To find a crystal among 11 crystals that contain oxygen with a mean nearest-neighbour distance of 2.07 Å, within 0.02 Å, the candidates were calculated one by one with MACE-MPA-0+D3(BJ), using MACE 0.3.16. The table below gives the mean atomic mass of every candidate, which was known beforehand.

```
candidate      structure  mean atomic mass (u)
La2Y2ScAl3O12        P-4                    39
La2Y2Sc3AlO12        P-4                    40
TaAgO3               R3c                    67
AlAgPt3O8            R3m                    65
Ba3SiO5           I4/mcm                    58
Sr2SnPbO6          Fm-3m                    60
NaBH8O7              P-1                     9
Ge2SnS5O              P1                    49
YAl3O6                R3                    27
In8SiGeO16           P-1                    49
Si3GeO8             P312                    24
```

Previous results for crystals that contain oxygen indicated that the mean atomic mass and the mean nearest-neighbour distance mostly rose together, with a higher mean atomic mass usually meaning a larger mean nearest-neighbour distance. This informed the selection.

The calculation for NaBH8O7, the first candidate, gave 1.15 Å.

As the result lay below the target, AlAgPt3O8 was taken next for its higher mean atomic mass of 65 u, and it gave 2.02 Å.

The value fell short of the target, and TaAgO3, whose mean atomic mass of 67 u was higher, was calculated next. It gave 2.09 Å.

The search therefore ended with this crystal, which came within the tolerance of the target.